### Finding the biaxial strain in its plane that gives Ti2BrN2F (single layer) a chosen maximum zone-centre phonon frequency without LO shift

Which biaxial strain in its plane gives Ti2BrN2F (single layer) a maximum zone-centre phonon frequency without LO shift of 630.77 cm⁻¹? A deviation of up to 0.80 cm⁻¹ is accepted. The maximum zone-centre phonon frequency without LO shift is calculated with PBEsol in VASP 6.6.1. The choice of setting is limited to 0, +0.5, +1 and +1.5 %.

At +1.5 %, the result is 627.62 cm⁻¹. The value from the first run is too low. That run used an extreme setting, so every remaining setting lies on one side. We try +1 % next and get 630.50 cm⁻¹. That is within the tolerance, so no further run is needed. Total: two runs.